Which biaxial strain in the (0001) plane gives TaNb5C6 (R32) a volume per atom of 12.993 Å³, within 0.020 Å³? Calculations with PET-MAD-S 1.6, carried out in UPET, settle this. Runs can be carried out at -1.5, -1, -0.5 and 0 %, and at no other setting.

A first run at 0 % gives 13.111 Å³.

Because stretching a crystal usually gives it more volume, the search can respond to a value that is too high in a definite way. It continues with −0.5 %. That run gives 12.989 Å³.

With this value the target is reached within the tolerance. The search is complete.

By interpolating between the runs, a value of precisely 12.993 Å³ is expected near −0.484 %.